Among 9 crystals that contain oxygen, the aim was a density of 7.04 g/cm³ to within 0.10 g/cm³. Each candidate was calculated in turn with WC in GPAW. The mean atomic mass was already known for each candidate and is listed below.

| candidate | structure | mean atomic mass (u) |
|---|---|---|
| SnSiO4 | P-6m2 | 35.1 |
| Cs2TaNbO6 | P4/mmm | 63.6 |
| InCuO2 | R-3m | 52.6 |
| GaBO3 | R-3c | 25.7 |
| Ag2O | Pn-3m | 77.2 |
| In2O3 | R-3c | 55.5 |
| GaCuO2 | P6_3/mmc | 41.3 |
| CaCo2O4 | spinel | 31.7 |
| ReW3O12 | I4mm | 58.1 |

We relied on a trend seen earlier for crystals that contain oxygen, where those with a higher mean atomic mass mostly also had a higher density.

The first candidate was Ag2O, with a density of 7.37 g/cm³. The result was above the target, so Cs2TaNbO6 came next, at a lower mean atomic mass of 63.6 u. It gave 7.67 g/cm³. Contrary to the rule of thumb, Cs2TaNbO6 took the result further from the target. The mean atomic mass alone did not decide the outcome, and we continued. Since the result was too high, we chose ReW3O12, with a lower mean atomic mass of 58.1 u. It gave 7.06 g/cm³. It met the target of 7.04 g/cm³, so no further crystals were examined.